The target is a mean nearest-neighbour distance of 2.489 Å for WSnS4 (P-6m2), within 0.002 Å, and the setting to be found is the biaxial strain in the (0001) plane. All runs use PBE+D3(BJ) in VASP 6.6.1. The available settings are limited to -2.4, -1.2, 0, +1.2 and +2.4 %, and no runs are possible between or beyond them.

Starting at 0 %, the calculation gives 2.500 Å. With the result too high, the choice of the next setting follows from the fact that stretching a crystal usually moves its atoms apart. Running -2.4 % gives 2.477 Å.

From the last two runs, a linear estimate places the target near -1.1 %. The run at -1.2 %, the nearest available setting, gives 2.488 Å. That is within the accepted range of the target, so the search finishes here.

The table below lists every run described above, in the order in which they were carried out.

| strain (%) | mean nearest-neighbour distance (Å) |
|---|---|
| 0 | 2.500 |
| -2.4 | 2.477 |
| -1.2 | 2.488 |